To find the pressure that gives Cs2AgSbCl6 (Fm-3m) a mean nearest-neighbour distance of 2.774 Å within 0.008 Å, I ran a series of PBE calculations with CP2K. I could run the calculations only at the following settings: 0, 2, 4 and 6 GPa.

At 2 GPa, the first calculation yielded 2.877 Å. It is known that pressure usually brings the atoms closer together. Because the current value was too high, this pointed to 4 GPa as the next setting, and the run there gave 2.821 Å. A linear estimate from the last two results puts the target near 5.7 GPa. I used the closest available setting, 6 GPa, which gave 2.777 Å. This is within the tolerance, so the search ended there after three runs.